**Crystals that contain scandium screened by Debye temperature**

We have 11 crystals that contain scandium to choose from. We want one with a Debye temperature of 707 K, give or take 20 K. Each candidate is calculated in turn with SevenNet-0 in SevenNet 0.13.0.

The table below lists the volume per atom for every candidate, taken from earlier calculations.

| candidate | structure | volume per atom (Å³) |
|---|---|---|
| Y2Sc4AlIn3N10 | C2 | 12.35 |
| ScNi2Ge2 | I4/mmm | 15.11 |
| LuScTa2O8 | P2 | 12.35 |
| ScInO3 | C2/m | 13.06 |
| YSc2InN4 | C2/m | 12.68 |
| YSc2Al2N5 | C2/m | 11.18 |
| ScAlGaInO6 | Cm | 12.09 |
| Sc3Al2N5 | C2/m | 10.38 |
| ScSb | rock salt | 25.85 |
| ScAlCu2O4 | P-3m1 | 11.60 |
| YScN2 | P4/nmm | 13.27 |

Earlier results give us a rule of thumb for crystals that contain scandium. When the volume per atom is larger, the Debye temperature is mostly lower. This guides which candidate we try. Our first calculation is for ScAlGaInO6. It gives 506 K. That is too low. So next we pick a crystal with a smaller volume per atom: Sc3Al2N5, at 10.38 Å³. It gives 850 K. A straight line through the last two results puts the target at a volume per atom of about 11.09 Å³. Of the crystals left, YSc2Al2N5 comes nearest, at 11.18 Å³. It gives 714 K. That is close enough to 707 K. This crystal is the one we wanted.